## Identifying a crystal with a chosen density among crystals that contain cobalt

Which of 15 crystals that contain cobalt has a density of 10.290 g/cm³, within 0.300 g/cm³? We calculate the density one candidate at a time with EAM in LAMMPS 22 Jul 2025. For all candidates, the mean atomic mass is available beforehand:

\begin{tabular}{lrr}
\hline
candidate & structure & mean atomic mass (u) \\
\hline
FeCo2Ni5 & Pm & 58.4 \\
Co3Au & Cu3Au type & 93.4 \\
Co3Cu & C2/m & 60.1 \\
CoAgAu2 & C2/m & 140.2 \\
FeCo2Pd5 & Pm & 88.2 \\
FeCo3Pt4 & P-4m2 & 126.6 \\
FeCoNi & Pmc2\_1 & 57.8 \\
FeCoNi2PdPt3 & Pmm2 & 115.5 \\
CoNi8 & I4/mmm & 58.7 \\
Fe6Co6NiPt & P4mm & 67.3 \\
Co4AgPd3 & R-3m & 82.9 \\
Fe4Co3Pd & Im-3m & 63.3 \\
FeCoNiPd & P31m & 70.0 \\
Zr3AlCo8 & R3m & 64.3 \\
Fe8CoNi3 & P-3m1 & 56.8 \\
\hline
\end{tabular}

For crystals that contain cobalt, a higher density has mostly been found together with a higher mean atomic mass, and the selection relies on this. For FeCoNiPd, the first candidate, the density comes out as 9.451 g/cm³. To raise the result, the search moves to a higher mean atomic mass with Co4AgPd3 (82.9 u), which gives 10.222 g/cm³. This is the crystal sought, and the search ends after two runs.